We searched for the strain along [010] under uniaxial stress that brings the mean nearest-neighbour distance of LaZnSn (Ima2) to 2.8072 Å within 0.0020 Å, using PBEsol in VASP. The calculations are limited to -1.6, -0.8, 0, +0.8 and +1.6 %.

A first calculation at -0.8 % yields 2.7949 Å. So far the result is too low, and stretching a crystal usually moves its atoms apart. The search therefore moves to 0 %, with 2.8064 Å. The target, 2.8072 Å, is met within tolerance, and the search ends.